# Thickness of a film with (110) faces as a control on the work function of Ti2N (rutile)

The study seeks the thickness of a film with (110) faces at which Ti2N (rutile) has a work function of 3.155 eV, within 0.009 eV. We run PBEsol in SIESTA 5.4.2 to find it. The crystal structures stem from an earlier r2SCAN relaxation. Runs are available at 3.5, 6.9, 10.4 and 13.9 Å and at no other setting.

The first run, at 6.9 Å, gives 2.982 eV.

The first value falls below the target, and a single run leaves the direction open. A run at 10.4 Å gives 2.980 eV.

The value moves away from the target, so the next run lies on the other side, at 3.5 Å, and yields 3.154 eV.

This falls inside the tolerance, and no further run is needed.